Finding a crystal with a target band gap among crystals that contain nitrogen

Goal: find, among 11 crystals that contain nitrogen, one with a band gap of 0.816 eV (±0.100 eV). Each candidate is calculated in turn with r2SCAN in VASP. All structures had been relaxed with PBE before these runs. The mean atomic mass is already known for each candidate:

```
candidate	structure	mean atomic mass (u)
YInN2	C2/m	57.94
ZrHfW2N4	P-3m1	86.68
Ga3InN4	P-6m2	47.50
Al2GaBN4	Cm	23.82
Al2GaB2N5	R3m	21.53
Zr3HfN4	Cmmm	63.52
Sc2AlGa3N6	Cm	34.18
ZrW2N3	C2/m	83.49
Ta2PBrN2	Pc	83.47
ScGaN2	C2/m	35.67
Al2B2PN3	P3m1	18.57
```

For crystals that contain nitrogen, previous calculations show mean atomic mass and band gap mostly moving in opposite directions: a higher mean atomic mass, a smaller band gap. The choice follows from that.

ScGaN2 goes first and gives a band gap of 1.641 eV.

Too high. A higher mean atomic mass should help, so Ga3InN4 (47.50 u) comes next and yields 1.112 eV.

Linear estimate: the target sits at a mean atomic mass near 54.12 u. Of the remaining candidates, YInN2 (57.94 u) is closest, giving 0.831 eV.

That is the one, so no further candidates need to be checked.